Goal: a density of 5.1 g/cm³, within 0.2 g/cm³, among 13 crystals that contain selenium. Method PBE, program VASP, one crystal per run.

Listed below: candidates and mean atomic mass (known beforehand).

```
candidate,structure,mean atomic mass (u)
HfSe2,P4_2/nmc,112.14
GaInSe3,R-3c,84.29
KSbSe2,P2/c,79.70
ZnCd2HgTe2Se2,Pm,112.99
CaAl4PbSe8,P422,70.50
Mg3HgSe2S2,Cm,61.95
MgCd3SeS3,R3m,67.09
Ti8SeC2S,C222,43.17
ZnCdSe2,Pmc2_1,83.93
Be2TeSe,P-4m2,56.15
Au3AsSe4,I-42m,122.71
Mg3ZnSe2S2,I4/mmm,45.04
Mg2Hg4SeS5,P3m1,90.85
```

Earlier results for crystals that contain selenium show that a higher mean atomic mass mostly goes with a higher density. This guides the choice of candidates here.

The first candidate, MgCd3SeS3, gives 4.3 g/cm³. This is too low, so the next candidate has a higher mean atomic mass: ZnCdSe2, with 83.93 u. It gives 5.2 g/cm³. This is the crystal sought. Search closed.